Which of 10 crystals that contain aluminium has a band gap of 3.917 eV, within 0.200 eV? To find out, we calculate the band gap for one candidate after another with LDA in VASP 6.6.1. The geometries were taken from an earlier relaxation with PBE. The following table lists the mean atomic mass of all candidates, which is already available.

| candidate | structure | mean atomic mass (u) |
|---|---|---|
| Al2CoNi | P4/mmm | 42.9 |
| Al4Co2NiRh | P4/mmm | 48.4 |
| AlBAs2 | C2/m | 46.9 |
| Al3Ga2AsP4 | R3m | 41.9 |
| V6AlP | Pm-3 | 45.5 |
| Sc4AlInN6 | C2/m | 33.8 |
| LaYAl2O6 | P4/mmm | 37.8 |
| CsAlH4 | I-4m2 | 27.3 |
| AlPO4 | P3_121 | 20.3 |
| NbV2Al | Ama2 | 55.4 |

To pick candidates, we rely on what earlier results for crystals that contain aluminium show: those with a higher mean atomic mass mostly have a smaller band gap.

The search begins with LaYAl2O6, at 3.023 eV. Below target. The next choice is Sc4AlInN6, with a lower mean atomic mass of 33.8 u. Its result is 0.812 eV. For Sc4AlInN6 the result went away from the target despite its mean atomic mass, a reminder that the rule of thumb is only rough. The search continues. Because the result is too low, we choose AlPO4 next, whose mean atomic mass of 20.3 u is lower. Its value is 5.358 eV. The linear estimate from the last two results is a mean atomic mass of about 24.6 u, so we take CsAlH4, whose mean atomic mass of 27.3 u is nearest among those left. It gives 4.027 eV. This crystal meets the tolerance, and the search closes after four runs.